The runs below search 12 crystals that contain antimony for one with a maximum atomic spin moment of 2.2 μB, within 0.1 μB. Candidates are taken in turn, and each is calculated with PBE+U in VASP 6.6.1. Values of the volume per atom for all candidates, taken from earlier calculations, appear in the following table.

```json
[
  {"candidate": "Co3Cu4SbO8 (R-3m)", "volume per atom (Å³)": 12.2},
  {"candidate": "Cs2Mn2Sb2O7 (Imm2)", "volume per atom (Å³)": 23.1},
  {"candidate": "La2MnSbO7 (Imma)", "volume per atom (Å³)": 13.8},
  {"candidate": "Ti2V2Sb2O11 (C2/m)", "volume per atom (Å³)": 12.3},
  {"candidate": "Mn2CoSb2O8 (P2_1/c)", "volume per atom (Å³)": 17.2},
  {"candidate": "Mn2CrSbO6 (P2_1/c)", "volume per atom (Å³)": 11.1},
  {"candidate": "Fe2CuSb2O8 (P-1)", "volume per atom (Å³)": 13.1},
  {"candidate": "Cr2InSbO8 (C2/c)", "volume per atom (Å³)": 10.8},
  {"candidate": "TiCoSbO6 (P4_2nm)", "volume per atom (Å³)": 11.0},
  {"candidate": "GdRu4Sb12 (Im-3)", "volume per atom (Å³)": 24.3},
  {"candidate": "Cr3Ag2SbO8 (R-3m)", "volume per atom (Å³)": 12.6},
  {"candidate": "Sr3MnSb2O9 (P6_3/mmc)", "volume per atom (Å³)": 14.4}
]
```

Earlier results for crystals that contain antimony show that those with a larger volume per atom mostly have a larger maximum atomic spin moment, and this guided the choice of candidates. The search starts with Mn2CrSbO6, whose maximum atomic spin moment comes out at 4.6 μB. Since the value lies above the target, the search moves to a smaller volume per atom and takes Cr2InSbO8 (10.8 Å³), which yields 2.2 μB. This crystal is therefore the one the search was looking for, found after two runs.